Among 8 crystals that contain aluminium, one with a minimum direct gap of 1.404 eV within 0.030 eV is sought. Candidates are calculated one after another using PBEsol in GPAW 26.7.0. Before these calculations, the structures had been relaxed using HSE06. The candidates and their previously known mean atomic mass are as follows.

| candidate | structure | mean atomic mass (u) |
|---|---|---|
| Al3InP4 | Amm2 | 40.0 |
| Al3GaP4 | Amm2 | 34.3 |
| NbAlO4 | P2_12_12 | 30.6 |
| Al2CuAuSe4 | I-4 | 78.8 |
| AlAgSe2 | I-42d | 73.2 |
| Al4GaAsP4 | Cm | 37.6 |
| Al2Ga3As5 | Imm2 | 63.8 |
| Al3BP4 | Amm2 | 27.0 |

Among crystals that contain aluminium, a higher mean atomic mass has in earlier results mostly gone together with a smaller minimum direct gap, and the selection follows this relation. The initial calculation, for Al2CuAuSe4, yields 0.469 eV. As the result falls short of the target, the next candidate has a lower mean atomic mass. This is Al3InP4, at 40.0 u, which gives 1.417 eV. Al3InP4 meets the target with 1.417 eV, after two runs.